The biaxial strain in the (110) plane at which the density of AlP (zinc blende) equals 2.45 g/cm³ within 0.01 g/cm³ is sought. Calculations are carried out with LDA in CP2K. No setting other than -1.2, 0, +1.2 and +2.4 % can be used in a run.

A first calculation at 0 % yields 2.41 g/cm³.

The value obtained so far is too low. Since stretching a crystal usually lowers its density, the next run is made with -1.2 %, which gives 2.45 g/cm³.

The search therefore ends, the target of 2.45 g/cm³ having been reached within the tolerance after two runs.